The aim of this search is to identify, among 14 sheets that contain tellurium, one whose ionisation energy equals 5.134 eV to within 0.030 eV. Each candidate was calculated individually with VASP 6.6.1 at the r2SCAN+D3(BJ) level. The band gap of each candidate, as known from earlier calculations, is listed in the table below.

| candidate | form | band gap (eV) |
|---|---|---|
| Mo5Te2Se8 | 2 layers | 1.25 |
| BiSb5Te9 | 2 layers | 0.66 |
| Bi3SbTe6 | single layer | 1.14 |
| Bi2Te3 | 3 layers | 0.81 |
| W2TeSe3 | 2 layers | 1.35 |
| GaIn5Te3Se3 | single layer | 1.90 |
| TeSeO6 | single layer | 3.22 |
| Sb6Te7Se2 | 2 layers | 0.62 |
| CrGeTe3 | 2 layers | 0.62 |
| BiSbTe2Se | 3 layers | 0.55 |
| Bi4Sb2Te9 | 2 layers | 0.76 |
| Bi2TeSe2 | 2 layers | 1.10 |
| ScSiTe3 | 2 layers | 0.88 |
| AlTe | 2 layers | 2.02 |

Earlier results for sheets that contain tellurium show that those with a larger band gap mostly have a higher ionisation energy, and this trend was used to guide the choice of candidates.

1. The first calculation, for Bi2TeSe2, yields an ionisation energy of 5.825 eV.
2. This is too high, so a crystal with a smaller band gap was chosen next: BiSb5Te9, with a band gap of 0.66 eV. It gives 4.942 eV.
3. From the last two results, a linear estimate gives a band gap of approximately 0.76 eV. Among the candidates not yet calculated, Bi4Sb2Te9 (0.76 eV) is nearest, and its value is 5.113 eV.

The search thus ends with this crystal, whose value agrees with the target of 5.134 eV within the tolerance.